This search looks for the pressure that gives NaCl (rock salt) a change in volume per atom of -15.509 %, to within 0.600 %. Each run is a PBE calculation in VASP. Runs can be made at 2, 4, 6 and 8 GPa only.

The first run, at 8 GPa, gives -18.515 %. A result that is too low at an extreme setting leaves settings on one side only. The search therefore continued with 4 GPa. This run gave -11.596 %. The last two runs define a straight line. It meets the target at about 6.3 GPa. The next run is at 6 GPa, the nearest setting. The result is -15.392 %. The result lies within the tolerance. No further runs were needed.